Dependence of the density of YC2 (I4/mmm) on the pressure and choice of a working point

For YC2 (I4/mmm), the pressure is to be found at which the density comes to 5.061 g/cm³ ± 0.020 g/cm³. Each setting is calculated with PBEsol in the unnamed plane-wave code. Within this protocol, a run can be made at each of 0, 3, 6 and 12 GPa, and at no setting outside this list.

Starting at 0 GPa, the result is 4.644 g/cm³. The value so far is too low. Since pressure raises the density, the next run moves to 6 GPa, which gives 4.862 g/cm³.

The last two runs, joined by a straight line, point to roughly 11.5 GPa. The closest setting that can be used is 12 GPa, and it yields 5.052 g/cm³. With this the target of 5.061 g/cm³ is met within the tolerance, and the search is complete.